Finding the biaxial strain in the (0001) plane at which Y2AlNiO6 (R-3) reaches a set strain normal to the plane

Search over biaxial strain in the (0001) plane for Y2AlNiO6 (R-3). Target strain normal to the plane: -1.40 % within 0.20 %. Each run is a SevenNet-0 calculation in SevenNet 0.13.0. Calculations can be done for -2, -1, +1 and +2 % and for no other settings.

Run 1, at +1 %: -0.75 %. The value so far is too high. It is known that a crystal that is stretched in a plane usually gets thinner across it. So the next setting is +2 %. It gives -1.51 %.

This is within the tolerance. The search ends here. An interpolated estimate for exactly -1.40 %: about +1.86 %.